The task is to find the uniaxial strain along z at which CdS (wurtzite) has an energy above the undeformed crystal of 7.1 meV/atom, within 0.3 meV/atom. The runs use LDA in the unnamed code. The set of possible settings is fixed. It consists of -3, -2.4, -1.8, -1.2 and -0.6 %.

A first calculation at -1.2 % yields 1.1 meV/atom.
Because the energy rises as the crystal is deformed further and the current value is too low, the next setting to try is -1.8 %. This yields 2.6 meV/atom.
The last step went the right way but not far enough. The next run is at -2.4 %, further on. It gives 4.5 meV/atom.
Not far enough yet. Continuing in the same direction, the run at -3 % gives 7.1 meV/atom.
The target was 7.1 meV/atom. This result is within the tolerance, so the search ends.